Selection by density of states near the Fermi level within crystals of two elements

A search was undertaken among 11 crystals of two elements for a density of states near the Fermi level of 0.399 states/eV per atom, within 0.030 states/eV per atom. Candidates are treated individually, with PBE in SIESTA. The structures used here were relaxed beforehand with r2SCAN. The table below gives the known mean atomic mass for every candidate.

| candidate | mean atomic mass (u) |
|---|---|
| Ga3Pd7 (C2/m) | 95 |
| HfAl (Cmcm) | 103 |
| TiAl3 (I4/mmm) | 32 |
| SiC (NiAs type) | 20 |
| W2C (P-31m) | 127 |
| Zr3N2 (R-3c) | 60 |
| TiAl2 (I4/mmm) | 34 |
| YGa2 (P6/mmm) | 76 |
| Zr3Ga2 (P4/mbm) | 83 |
| Ta3Al (P6_3/mmc) | 142 |
| TiSi (Pnma) | 38 |

The choice among the candidates draws on earlier results for crystals of two elements, in which those with a higher mean atomic mass mostly also have a higher density of states near the Fermi level.

1. The search started from TiSi, for which the calculated density of states near the Fermi level is 0.308 states/eV per atom.
2. The last result is too low, so a crystal with a higher mean atomic mass was taken next: Zr3N2, with a mean atomic mass of 60 u. It gave 0.410 states/eV per atom.

This identifies the crystal sought, and no further candidates need to be examined.